The aim is to find the thickness of a hydrogen-capped film with (111) faces at which the band gap of C (diamond) reaches 2.75 eV, within 0.01 eV. This is determined from PBE calculations in GPAW 26.7.0. The available settings are limited to 6.2, 10.3, 14.4 and 18.6 Å.

The first run, at 18.6 Å, gives 2.59 eV. Starting from an extreme setting gave a value that is too low. That leaves settings on one side only, and the next run, with 10.3 Å, gives 2.75 eV. This meets the target within the tolerance. The search ends after two runs.